I looked for the biaxial strain in the (11-20) plane at which the minimum direct gap of MgTi2GeO6 (R3) hits 2.00 eV (tolerance 0.01 eV), using PBEsol in GPAW. Runs are only available at -3, -1.5, 0, +1.5 and +3 %.

At 0 % the result is 1.92 eV.
That falls short, and the direction isn't clear from one run. At +3 % I get 2.00 eV.
That meets the target of 2.00 eV within the tolerance, so no further runs are needed.